The aim is to find the pressure that brings the lattice parameter a of MgTe (P4_2/mnm) to 7.58 Å, within 0.01 Å. Each run is a PBEsol calculation in VASP 6.6.1. For reference, the available settings are 0, 0.5, 1 and 1.5 GPa, and no others.

Starting at 0 GPa, the calculation gives 7.76 Å.

The value so far is too high. Since pressure usually shortens the lattice parameters, the next run moves to 0.5 GPa, which gives 7.70 Å.

A straight line through the last two runs reaches the target at about 1.50 GPa. The nearest available setting is 1.5 GPa, which gives 7.58 Å.

That is close enough to the target of 7.58 Å, and the search stops here.